## Tuning the volume per atom of Si3Ge5 (Cm) through the biaxial strain in the (001) plane

Sought is the biaxial strain in the (001) plane at which Si3Ge5 (Cm) has a volume per atom of 22.22 Å³ (within 0.05 Å³). Calculations with Tersoff in LAMMPS are used for this. No settings other than 0, +1, +2 and +3 % are accessible for the runs.

A starting run at 0 % yields 21.61 Å³. Because stretching a crystal usually gives it more volume, a value that is too low indicates on which side the next setting should lie. The setting +1 % was taken and yielded 21.91 Å³. The linear estimate from the last two runs is about +2.0 %. At +2 %, the closest setting available, 22.22 Å³ is obtained. With this, the target of 22.22 Å³ is met within the tolerance, and the search is ended.